Which of 13 elemental crystals has a longitudinal speed of sound of 2.686 km/s, within 0.100 km/s? The longitudinal speed of sound is calculated with LAK in VASP 6.6.1, one candidate at a time.

Earlier calculations give the following mean nearest-neighbour distance for each of the candidates.

```
candidate  structure  mean nearest-neighbour distance (Å)
Mo               bcc                                2.768
Co               fcc                                2.538
Ta               bcc                                2.912
Ni               fcc                                2.508
W                bcc                                2.758
Cr               bcc                                2.479
Sn           diamond                                2.913
Ti               fcc                                2.953
Pt               fcc                                2.831
Ge           diamond                                2.508
Rh               fcc                                2.737
Au               fcc                                3.008
Ru               fcc                                2.714
```

Since earlier results for elemental crystals show that those with a larger mean nearest-neighbour distance mostly have a lower longitudinal speed of sound, the mean nearest-neighbour distance of each candidate offered a guide to where its longitudinal speed of sound would lie.

The search starts with Ta, which gives a longitudinal speed of sound of 4.191 km/s. This is above the target, and Ti is chosen next for its larger mean nearest-neighbour distance of 2.953 Å. It yields 6.158 km/s. With Ti, the result moved in the wrong direction, so the mean nearest-neighbour distance does not fully determine the outcome. The search continues from here. With the value too high, a candidate with a larger mean nearest-neighbour distance follows. Au, whose mean nearest-neighbour distance is 3.008 Å, gives 2.619 km/s. This is the crystal sought, since its result meets the target of 2.686 km/s.